Task: find the share of Ag replaced by Na at which the lattice parameter c of Ag2GeS3 (Cmc2_1) reaches 5.8435 Å, within 0.0300 Å. Calculations use r2SCAN in VASP. The search is confined to 0, 25, 50, 75 and 100 %, since runs are possible at these settings only.

The first run, at 75 %, gives 5.9714 Å. Above target. A run at 50 % is added to determine the direction and returns 6.2427 Å. Moving the other way, to 100 %, gives 5.8617 Å. That meets the target of 5.8435 Å within the set tolerance, so no further runs are needed.